The aim here is to find the strain along [111] under uniaxial stress at which SiC (zinc blende) has a transverse strain of -0.226 %, give or take 0.030 %. Each run uses Tersoff in LAMMPS. Runs can be done only at -3, -1.5, +1.5 and +3 %, and at no other settings.

At +1.5 %, the first result is -0.119 %.

The current value is too high. It is known that a crystal that is stretched in one direction usually shrinks across it, so +3 % is the sensible next setting. It gives -0.223 %. That is within tolerance of the target, so the search stops here after two runs.